The task is to pick out, from 15 crystals with the rock-salt structure, one with a maximum zone-centre phonon frequency without LO shift of 82 cm⁻¹ within 20 cm⁻¹. The candidates are calculated singly with PBEsol in VASP 6.6.1. We already have the bulk modulus for all candidates from earlier work, as follows.

\begin{tabular}{lr}
\hline
candidate & bulk modulus (GPa) \\
\hline
CrC & 267 \\
LaSe & 78 \\
ThC & 142 \\
NiH & 224 \\
ScBi & 65 \\
MnO & 116 \\
SmS & 67 \\
LaS & 90 \\
NiS & 158 \\
NaF & 50 \\
CsBr & 13 \\
ScSb & 72 \\
LaO & 141 \\
AgBr & 52 \\
TaGe & 167 \\
\hline
\end{tabular}

Among crystals with the rock-salt structure, a higher bulk modulus has mostly gone with a higher maximum zone-centre phonon frequency without LO shift in earlier results, so that is our guide here.

1. Our first calculation, for NiH, gives 611 cm⁻¹.
2. That is too high, so we moved to a crystal with a lower bulk modulus: CsBr, at 13 GPa. It gives 72 cm⁻¹.

With that, we have found the crystal we wanted, and no further candidates need checking.